The task is to find, among 12 bromine-doped crystals that contain tellurium, one with a substitution energy of -0.625 eV, to within 0.080 eV. Each candidate needs its own PBE calculation in the unnamed plane-wave code.

The table below lists the distance to the site's neighbours of each candidate, taken from earlier calculations.

\begin{tabular}{lrrr}
\hline
candidate & crystal structure & defect & mean distance to neighbours (Å) \\
\hline
Zr2TeSO2 & P2\_1 & Br-doped, cell of 24 atoms & 2.7574 \\
InBTeF4 & F-43m & Br-doped, cell of 28 atoms & 3.2813 \\
Bi3SbTe3Se3 & – & Br-doped, sheet, cell of 20 atoms & 3.0922 \\
NaSc2AgTe4 & P4/mmm & Br-doped, cell of 32 atoms & 3.1056 \\
Pb4TeSeS2 & R3m & Br-doped, cell of 32 atoms & 3.2459 \\
ZrGeTe & P4/nmm & Br-doped, cell of 24 atoms & 3.2889 \\
Bi2Sb2As2Te7Se2 & – & Br-doped, sheet, cell of 30 atoms & 3.2507 \\
GeSnSb2Te5 & Cm & Br-doped, cell of 36 atoms & 3.1667 \\
Zn3CdTe2SeS & Cm & Br-doped, cell of 32 atoms & 2.8929 \\
Mg4TeSe3 & R3m & Br-doped, −3\% biaxial strain in the (0001) plane, cell of 32 atoms & 2.7843 \\
AuGe2SbTe5 & P3m1 & Br-doped, cell of 36 atoms & 3.1090 \\
CaTe & rock salt & Br-doped, cell of 32 atoms & 3.2495 \\
\hline
\end{tabular}

Earlier results for bromine-doped crystals that contain tellurium show that a larger distance to the site's neighbours mostly goes with a lower substitution energy. We use this to choose the next candidate.

For Br-doped Mg4TeSe3, the first candidate, you obtain 1.654 eV. The result lies above the target. You move to a larger distance to the site's neighbours and pick Br-doped InBTeF4 (3.2813 Å), which yields -1.439 eV. From a linear estimate, the target sits at a distance to the site's neighbours of about 3.1505 Å. Br-doped GeSnSb2Te5, with 3.1667 Å, is the nearest candidate left and gives -0.841 eV. A straight line through the last two results puts the target at a distance to the site's neighbours of about 3.1253 Å. Of the candidates left, Br-doped AuGe2SbTe5 comes nearest with 3.1090 Å, and it gives -0.669 eV. That matches the target of -0.625 eV, and the search ends after four runs.